The aim was a density of 3.76 g/cm³ for NiCl2 (R-3m), within 0.01 g/cm³, by varying the biaxial strain in the (0001) plane. Calculations used PET-OMat-S+D3(BJ) in UPET. Only -3, -2, -1 and 0 % are available as settings for the runs.

At 0 %, the result is 3.70 g/cm³. It is known that stretching a crystal usually lowers its density. The result so far was too low, so the next setting was -1 %. This gave 3.76 g/cm³. The result is close enough to 3.76 g/cm³, so no further runs were needed.